## Search among crystals that contain tellurium by elastic constant C12

Among 14 crystals that contain tellurium, a crystal with an elastic constant C12 of 30.94 GPa within 1.00 GPa is sought. The elastic constant C12 is calculated for one candidate at a time, with r2SCAN in the unnamed code. For each candidate, the volume per atom has been obtained in earlier calculations. The values are as follows.

| candidate | structure | volume per atom (Å³) |
|---|---|---|
| Zn3TeS2 | P3m1 | 22.4 |
| InCuTe2 | I-42d | 30.3 |
| Zn2AlAgTe4 | I-42m | 29.6 |
| HgZnTe2 | R3m | 31.9 |
| LaTe | rock salt | 34.2 |
| MgTe | R3m | 33.8 |
| PbTe | rock salt | 34.9 |
| Zr12MnNiTe4 | P-62m | 21.2 |
| NaAgTe | P4/nmm | 25.6 |
| PtTeS | F-43m | 25.2 |
| ZnCu2GeTe4 | I-42m | 27.2 |
| Zn5CdTe5S | P3m1 | 28.1 |
| Na3TlTe3 | Pm-3m | 35.1 |
| LiGaTe2 | I-42d | 30.1 |

Earlier results for crystals that contain tellurium show that those with a larger volume per atom mostly have a lower elastic constant C12. For crystals that contain tellurium, this is used to guide the choice.

1. The elastic constant C12 of PbTe, taken first, comes out as 6.09 GPa.
2. With the result too low, Zn2AlAgTe4 is calculated next, as its volume per atom of 29.6 Å³ is smaller. The value obtained is 38.66 GPa.
3. By linear estimate, the target corresponds to a volume per atom of about 30.9 Å³. The next candidate is therefore InCuTe2, whose volume per atom is 30.3 Å³. It gives 40.47 GPa.
4. A step away from the target is seen for InCuTe2, against the rule of thumb. The volume per atom is thus not all that matters. The search is resumed. A larger volume per atom is sought because the last value is too high. The candidate MgTe (33.8 Å³) is taken and gives 30.30 GPa.

This result is close enough to 30.94 GPa, and the crystal is taken as the one sought. In total, four runs were made.